# Adjusting share of Si replaced by Sn to set the lattice parameter c of SiGe (wurtzite)

The question is at which share of Si replaced by Sn the lattice parameter c of SiGe (wurtzite) equals 7.01 Å, to within 0.03 Å. It is answered by PET-MAD-S 1.6 calculations carried out in UPET. Runs are available only at the following settings: 0, 33.3, 66.7, 83.3 and 100 %.

Run 1, at 0 %: 6.48 Å. The first run used a setting at one end of the available range and gave a value below the target. Only settings on one side remain. The next run uses 66.7 % and gives 6.90 Å. From a linear estimate the target lies at about 84 %. At 83.3 %, the nearest available setting, the value is 7.02 Å. The result agrees with the target of 7.01 Å within the tolerance. The search is complete after three runs.